**Strain along [110] under uniaxial stress and the volume per atom of FeF2 (rutile)**

The aim was to find the strain along [110] under uniaxial stress at which the volume per atom of FeF2 (rutile) reached 11.812 Å³, within 0.006 Å³. Each run was a PBEsol calculation in VASP 6.6.1. The calculations could be set up only at the following settings: -2, -1, 0, +1 and +2 %.

The search began at 0 %, which gave 11.730 Å³. The last value was too low. The next setting, +1 %, was taken from the side indicated by the fact that stretching a crystal usually gives it more volume, and the run gave 11.766 Å³. A straight line through the last two runs reached the target at about +2.3 %. The nearest available setting was +2 %, which gave 11.810 Å³. The target of 11.812 Å³ was reached at +2 %, with 11.810 Å³, after three runs.